The question addressed here is at which biaxial strain in the (110) plane the product of resistivity and mean free path of CsO2 (I4/mmm) reaches 14.629 ×10⁻¹⁶ Ω m², within 0.010 ×10⁻¹⁶ Ω m², and calculations with the unnamed code at the r2SCAN level are used to answer it. Because runs can be performed only at 0, +1, +2 and +3 %, the discussion that follows is confined to these settings.

The search begins at +3 %, where the result is 14.899 ×10⁻¹⁶ Ω m².

A value that is too high at the very end of the range leaves only the settings on one side to be tried, and the search accordingly moved to +1 %, where the result was 14.664 ×10⁻¹⁶ Ω m².

The last step went in the right direction but not far enough, so the next run is made further on, at 0 %, giving 14.632 ×10⁻¹⁶ Ω m².

The result is therefore close enough to the target, and the search concluded after three runs.